This entry follows a search among 10 crystals that contain tin for a minimum direct gap of 0.82 eV, to within 0.03 eV. Each candidate was calculated in turn with LDA in SIESTA. The crystal structures were relaxed beforehand with rev-vdW-DF2, a different method from the one used for the values here.

Below are the candidates with their mean atomic mass, a property known in advance.

\begin{tabular}{lr}
\hline
candidate & mean atomic mass (u) \\
\hline
CdSnO2 (Cm) & 65.8 \\
SnO (Cmce) & 67.4 \\
Ge3SnSe2S2 (Pm) & 69.8 \\
Ge3SnTeSe3 (Pm) & 87.6 \\
Sn2Se3S (P3m1) & 84.4 \\
SnO (Pmn2\_1) & 67.4 \\
CdSn3O4 (P4mm) & 66.6 \\
HfSn2Se6 (P-3m1) & 98.9 \\
Ge2Sn2Se3S (Pm) & 81.5 \\
CdSn5O6 (P4mm) & 66.8 \\
\hline
\end{tabular}

For crystals that contain tin, previous calculations suggest a simple rule: where the mean atomic mass is higher, the minimum direct gap is mostly smaller. The next candidate is picked accordingly.

1. The first candidate is Ge3SnTeSe3, whose minimum direct gap comes out at 0.61 eV.
2. Too low, so we looked for a lower mean atomic mass. The choice is Ge2Sn2Se3S, whose mean atomic mass is 81.5 u, and the result is 0.82 eV.

That settles it. This crystal is the one looked for, after two runs in total.